The question addressed here is at which biaxial strain in the (001) plane the volume per atom of CdSe (zinc blende) reaches 27.82 Å³, within 0.03 Å³, and it is answered by bond-order calculations in LAMMPS. Calculations are available only at -1, 0, +1 and +2 %, so the answer can be given only in terms of these settings.

The first setting tried is 0 %, which gives 27.60 Å³. The present value is too low. Given that stretching a crystal usually gives it more volume, the appropriate step is towards +1 %, and the run at that setting returned 27.81 Å³. The search concludes at +1 % with a value of 27.81 Å³, meeting the target of 27.82 Å³ after two runs.